**Setting the biaxial strain in the (11-20) plane for a given volume per atom of SiGe5N8 (R-3m)**

It is to be determined at which biaxial strain in the (11-20) plane a volume per atom of 10.22 Å³ ± 0.02 Å³ is obtained for SiGe5N8 (R-3m). PBE calculations are run in GPAW for this. The runs are restricted to 0, +0.75, +1.5 and +2.25 %.

At 0 %, a value of 9.98 Å³ is found in the first run.

Because stretching a crystal usually gives it more volume, a value that is too low indicates on which side the next setting should lie. The setting +1.5 % was taken and yielded 10.22 Å³. With this, the target of 10.22 Å³ is met within the tolerance, and the search is ended.